A search of crystals that contain zirconium by band gap

Which of 15 crystals that contain zirconium has a band gap of 0.602 eV, within 0.100 eV? To find out, I calculated the band gap for one candidate at a time. I used LDA in Quantum ESPRESSO. A relaxation with PBE+D3(BJ) was done first. The calculations here use the resulting structures.

The mean atomic mass does not need to be calculated. The table lists it for every candidate.

| candidate | structure | mean atomic mass (u) |
|---|---|---|
| ZrAg2WS4 | P3m1 | 77.38 |
| ZrSn4Se10 | P-3m1 | 90.38 |
| ZrHfCl8 | P-1 | 55.33 |
| ZrTiTe4 | P2/m | 108.25 |
| ZrTiN2Cl2 | Pmm2 | 39.67 |
| BaZrI2O2 | P4mm | 85.73 |
| MgZrO3 | P4mm | 32.71 |
| Zr3HfSe8 | P-3m1 | 90.33 |
| ZrHfS4 | P-3m1 | 66.33 |
| ZrReSe4 | P-6m2 | 98.89 |
| ZrHfCl8 | P2 | 55.33 |
| ZrPt2Se6 | P-3m1 | 106.13 |
| ZrSn2Te3SeS2 | P3m1 | 94.95 |
| ZrTi3N4Cl4 | Cmm2 | 36.05 |
| ZrHfN2Cl2 | R3m | 61.44 |

The choice of candidate follows earlier results. For crystals that contain zirconium, the band gap mostly falls as the mean atomic mass rises. I started with Zr3HfSe8. The calculation gives 0.000 eV. The last result is below the target. So I looked for a lower mean atomic mass. ZrAg2WS4 has a mean atomic mass of 77.38 u and gives 0.000 eV. This is too low. The next choice is ZrHfS4, which has a lower mean atomic mass of 66.33 u. Its result is 0.609 eV. This crystal meets the target. No further candidates need to be checked.